The aim here is to find the share of S replaced by Se at which the band gap of Li3PS4 (I-42m) reaches 2.43 eV, within 0.04 eV. The calculations use PBE in GPAW. Only the settings 0, 25, 50, 75 and 100 % were available for the calculations.

At 75 %, the first calculation gives 2.00 eV.

This is too low, but a single point does not show the direction, so we make a second run at 100 %. The result is 1.87 eV.

The last step went the wrong way, so we go to the other side, to 50 %. It gives 2.23 eV.

A straight line through the last two runs reaches the target at about 22 %. The nearest available setting is 25 %, which gives 2.43 eV.

The result is within the tolerance, so the search is complete after four runs in total.

The table below lists all the runs described above, in the order in which they were made.

```json
[
  {"share replaced (%)": 75, "band gap (eV)": 2.00},
  {"share replaced (%)": 100, "band gap (eV)": 1.87},
  {"share replaced (%)": 50, "band gap (eV)": 2.23},
  {"share replaced (%)": 25, "band gap (eV)": 2.43}
]
```